Which of 12 crystals of space group R3m has an effective electron mass of 0.360 mₑ, within 0.020 mₑ? Candidates are calculated one by one with rev-vdW-DF2 in VASP 6.6.1.

For each candidate, minimum direct gap is already known from earlier calculations:

```json
[
  {"candidate": "SrPbSbI", "minimum direct gap (eV)": 1.34},
  {"candidate": "TaPb3PO8", "minimum direct gap (eV)": 2.92},
  {"candidate": "Bi4Te3O3", "minimum direct gap (eV)": 0.63},
  {"candidate": "ZnSn3O4", "minimum direct gap (eV)": 1.48},
  {"candidate": "AlBAsN", "minimum direct gap (eV)": 0.63},
  {"candidate": "AgBiNCl", "minimum direct gap (eV)": 1.35},
  {"candidate": "NbPb3PO8", "minimum direct gap (eV)": 2.92},
  {"candidate": "Ga2SeS", "minimum direct gap (eV)": 1.04},
  {"candidate": "ScGeBiTe4", "minimum direct gap (eV)": 0.81},
  {"candidate": "VPb3PO8", "minimum direct gap (eV)": 3.18},
  {"candidate": "BN", "minimum direct gap (eV)": 4.67},
  {"candidate": "WMoSeS3", "minimum direct gap (eV)": 1.10}
]
```

Earlier results for crystals of space group R3m show that a larger minimum direct gap mostly comes with a larger effective electron mass. This guides the choice of candidate. VPb3PO8 is run first and gives 1.229 mₑ. The result is above target, so Bi4Te3O3, with a smaller minimum direct gap of 0.63 eV, is next. It gives 0.194 mₑ. Linear estimate: minimum direct gap near 1.04 eV. Ga2SeS, at 1.04 eV, is nearest among those left and gives 0.145 mₑ. Ga2SeS moves away from the target despite its minimum direct gap. The rule of thumb is only rough. Result too low. Next candidate ZnSn3O4, minimum direct gap 1.48 eV, larger than before. Result 0.642 mₑ. From a linear estimate, the target lies at a minimum direct gap of about 1.23 eV. SrPbSbI has 1.34 eV and yields 0.333 mₑ. Result too low. Next candidate AgBiNCl, minimum direct gap 1.35 eV, larger than before. Result 0.353 mₑ. The result is close enough to 0.360 mₑ, so this crystal is the one. Search finished.